## The strain along [1-100] under uniaxial stress at which La2FeBiO6 (R-3) reaches the wanted uniaxial stress

To find the strain along [1-100] under uniaxial stress that gives La2FeBiO6 (R-3) a uniaxial stress of -2.182 GPa (within 0.200 GPa), I ran VASP with r2SCAN at several settings. The calculations can only be done at -1.6, -0.8, +0.8 and +1.6 %, so those are the values to pick from.

First I tried +1.6 %. The result was 2.180 GPa. The value is too high. From physics, more stretching needs more tensile stress. So the next run uses -0.8 %. The result is -1.169 GPa.

A straight line through the last two runs reaches the target at about -1.53 %. The nearest available setting is -1.6 %. It gave -2.212 GPa. This lies within the tolerance of the target. The search took three runs.